A target volume per atom of 16.965 Å³, with a tolerance of 0.050 Å³, is set for Sr2CaO3 (P-3m1). The required biaxial strain in the (0001) plane is located by calculations with SevenNet-0 in SevenNet. Calculations can be carried out at -2.4, -1.2, 0, +1.2 and +2.4 % and at no other settings.

The first run, at 0 %, gives 16.455 Å³. Because stretching a crystal usually gives it more volume, and the value so far is too low, the search was moved to +2.4 %. A value of 16.990 Å³ was found. This meets the target: at +2.4 %, a value of 16.990 Å³ is obtained. Exactly 16.965 Å³ is estimated, by interpolation, to be reached at about +2.29 %.